The task is to find the share of Te replaced by S at which SnPb4Te4Se (Imm2) has a lattice parameter a of 4.557 Å. A deviation of 0.020 Å is allowed. Each run uses PET-MAD-S 1.6 in UPET. The calculations can be done only at 0, 25, 50, 75 and 100 %.

We begin with 100 %. This gives 4.236 Å. The first run was made at an extreme setting. Its result was too low. That leaves only the settings on one side. The next choice is 75 %, which gives 4.308 Å. The result moved toward the target and stopped short. The next setting is 25 %, further on. It yields 4.456 Å. The direction was right, but the step was too small. The next run is at 0 %. The result is 4.559 Å. This result matches 4.557 Å within the tolerance. So the search is complete.